Target minimum direct gap for GaInP2 (P3m1): search over biaxial strain in the (0001) plane

Calculations with HSE06@PBE in GPAW are used to determine the biaxial strain in the (0001) plane at which the minimum direct gap of GaInP2 (P3m1) equals 1.278 eV, within 0.020 eV. All structures were relaxed with PBEsol before these calculations. Runs can be performed at -2.4, -1.2, 0, +1.2 and +2.4 %, and at no other setting.

Starting at 0 %, the calculation returns 1.403 eV. This is above the target, and a single run does not show which way to go, so a second run is made at −1.2 %. It gives 1.508 eV. A straight line through the last two runs reaches the target at about +1.4 %. The nearest available setting is +1.2 %, which gives 1.272 eV. The result agrees with the target of 1.278 eV within the tolerance, so no further runs were made.